# Selecting from crystals of space group P-6m2 by transverse speed of sound

The task is to find, among 15 crystals of space group P-6m2, a crystal with a transverse speed of sound of 2.527 km/s within 0.100 km/s. We use r2SCAN in VASP 6.6.1 and treat the candidates one by one. Previous calculations provide the volume per atom of all candidates, and the following table summarizes them.

\begin{tabular}{lr}
\hline
candidate & volume per atom (Å³) \\
\hline
KSn2AsBr2 & 31.179 \\
CsSn2AsBr2 & 33.779 \\
BaAlPb & 33.797 \\
Sn2SbI & 34.262 \\
BaAlSn & 32.510 \\
OsRe7 & 14.609 \\
BaAlGa & 29.977 \\
TaMoN2 & 10.495 \\
BaAlGe & 28.430 \\
Os7Re & 14.114 \\
BaAlSi & 27.816 \\
NbMoN2 & 10.480 \\
Sn2SbBr & 32.081 \\
KSnPBr2 & 31.981 \\
Y4As2S3 & 25.596 \\
\hline
\end{tabular}

The choice of the next candidate follows a trend seen in earlier results for crystals of space group P-6m2: a larger volume per atom mostly comes with a lower transverse speed of sound.

We begin with TaMoN2, which gives 4.031 km/s. Too high a value calls for a larger volume per atom. With 27.816 Å³, BaAlSi fits, and its calculation yields 3.253 km/s. We are above the target and move to Sn2SbI, whose volume per atom of 34.262 Å³ is larger. This gives 1.617 km/s. A linear estimate from the last two results places the target near a volume per atom of 30.677 Å³. We take KSn2AsBr2, the closest of those left at 31.179 Å³, and obtain 1.652 km/s. Too low a value calls for a smaller volume per atom. With 28.430 Å³, BaAlGe fits, and its calculation yields 2.860 km/s. The last two results, joined by a straight line, point to a volume per atom of about 29.188 Å³. Of the candidates left, BaAlGa (29.977 Å³) comes closest, and its calculation returns 2.565 km/s. With this crystal the search reaches its goal. It takes six runs in all.